Calculations with SevenNet-0 in SevenNet 0.13.0 are used to answer one question: at which strain along [010] under uniaxial stress does WMoC2 (Pmm2) reach a transverse strain of −0.54 %, within 0.05 %? The choice is restricted. Runs are possible at -1.6, -0.8, +0.8 and +1.6 %, and not at values in between.

The first run, at −1.6 %, gives 0.52 %. Here the result is too high. Since a crystal that is stretched in one direction usually shrinks across it, we can tell where to look rather than guess. The next run uses +0.8 %, and it yields −0.25 %. A linear estimate from the last two runs puts the target at about +1.70 %. The closest setting we can use is +1.6 %, and it gives −0.51 %. We are now within the tolerance, and the search is complete.